Target: a mean nearest-neighbour distance of 1.9473 Å for GaN (wurtzite), within 0.0005 Å. The setting varied is strain along [11-20] under uniaxial stress, and each run uses HSE06 in VASP. No settings other than -1.2, 0, +1.2 and +2.4 % are available for calculation.

First run: 1.9457 Å at 0 %. The value so far is too low. Since stretching a crystal usually moves its atoms apart, the next setting is +1.2 %, which gives 1.9471 Å. That is close enough to 1.9473 Å, and the search finishes here.